### Selecting from crystals of space group R3m by Debye temperature

One candidate at a time, the Debye temperature is calculated with SevenNet-l3i5 in SevenNet until one of 11 crystals of space group R3m gives 264.59 K within 10.00 K. Known mean nearest-neighbour distance per candidate, taken from previous calculations:

| candidate | mean nearest-neighbour distance (Å) |
|---|---|
| HfWSiC | 2.30 |
| Ga6InSb5P2 | 2.56 |
| Mg3Zn4O7 | 2.00 |
| CaZrNi2Sb2 | 2.65 |
| Tl3BiSe3 | 2.91 |
| Lu3GaInN5 | 2.31 |
| Zn7Se5S2 | 2.43 |
| Al2GaIn2P5 | 2.41 |
| CdSnSeS | 2.85 |
| Si3Ge7 | 2.43 |
| Hg5Te4S | 2.79 |

The choice of candidate relies on earlier results for crystals of space group R3m, in which a larger mean nearest-neighbour distance mostly came with a lower Debye temperature.

For Mg3Zn4O7, calculated first, the result is 454.28 K.

A larger mean nearest-neighbour distance should lower the result. Candidate Zn7Se5S2 (2.43 Å) gives 260.66 K.

This crystal meets the target within tolerance, found after two runs. End of search.